To find at which biaxial strain in the (0001) plane the mean nearest-neighbour distance of NaInO2 (R-3m) comes to 2.282 Å, within 0.002 Å, we ran calculations with LDA in SIESTA 5.4.2. Calculations can be run only at the following settings: 0, +1.2, +2.4 and +3.6 %.

The first run, at 0 %, gives 2.246 Å. With the result too low, the choice of the next setting follows from the fact that stretching a crystal usually moves its atoms apart. Running +1.2 % gives 2.258 Å.

From the last two runs, a linear estimate places the target near +3.6 %. The run at +3.6 %, the nearest available setting, gives 2.282 Å. That is within the accepted range of the target, so the search finishes here.